## Searching crystals of space group Cmmm for a wanted transverse speed of sound

Goal: a transverse speed of sound of 4.18 km/s, within 0.05 km/s, among 10 crystals of space group Cmmm. The transverse speed of sound comes from SevenNet-0+D3(BJ) calculations in SevenNet 0.13.0, one candidate at a time.

Earlier calculations provide the volume per atom for all candidates, listed here.

```
candidate,volume per atom (Å³)
La2YTaO7,14.7
La2LuTaO7,14.4
Sr2I2O,30.1
SrZr2PbO6,14.3
BaSrHf2O6,14.2
ZrGeO4,11.3
YScInN3,12.9
KTaO3,13.6
SrCaZr2O6,13.8
HfGeO4,11.0
```

For crystals of space group Cmmm, those whose volume per atom is larger have mostly had a transverse speed of sound that is lower, according to earlier results. That guides which candidate comes next. First candidate: Sr2I2O, with a transverse speed of sound of 1.76 km/s. Below target. The next choice is ZrGeO4, with a smaller volume per atom of 11.3 Å³, giving 4.20 km/s. The search is complete after two runs, since this crystal is the one that was looked for.